**Identifying a crystal with a specified longitudinal speed of sound among crystals of space group P3m1**

We sought the crystal among 14 crystals of space group P3m1 whose longitudinal speed of sound is 6.484 km/s, within 0.100 km/s. The longitudinal speed of sound was calculated for one candidate at a time with SevenNet-l3i5 in SevenNet.

The candidates and their known mean atomic mass are listed below.

| candidate | mean atomic mass (u) |
|---|---|
| Zn3CdSe2S2 | 66 |
| Cd6TeS5 | 80 |
| PtSi5SnC5 | 43 |
| Co3Ni2Pd5 | 83 |
| Al3NiCu | 41 |
| Ti3Ta3Al2C4 | 66 |
| AlGa3In2N6 | 46 |
| CoNiSbAs | 79 |
| CoCuRhIr | 104 |
| Mg2Zn2SeS3 | 44 |
| Cd4SeS3 | 78 |
| TiWC | 81 |
| CrWCN | 65 |
| TaNbSi3C5 | 42 |

For crystals of space group P3m1, earlier results indicate that the longitudinal speed of sound is mostly lower where the mean atomic mass is higher. The choice of candidates follows this trend. PtSi5SnC5 was calculated first and gave a longitudinal speed of sound of 7.037 km/s. The last result exceeded the target. We therefore moved to a higher mean atomic mass and calculated AlGa3In2N6 (46 u), obtaining 6.501 km/s. It is therefore the crystal that was looked for. The search required two runs.